Our question concerns ZrHfO4 (Pc): what biaxial strain in the (001) plane brings its exciton binding energy to 0.620 eV, give or take 0.005 eV? To find out, we run HSE06+BSE calculations in VASP. All calculations start from structures that were relaxed with r2SCAN in a previous step. For this task, the runs have been set up at -1, -0.5, 0, +0.5 and +1 % and at no other settings.

We begin with a run at 0 %, which gives 0.587 eV. This is too low, and from a single run we cannot tell which way to go, so we make a second run at +0.5 %. It gives 0.604 eV.

A linear estimate from the last two runs puts the target at roughly +0.97 %. The nearest setting available is +1 %, which gives 0.623 eV. This lies within the tolerance of the target, so the search ends here.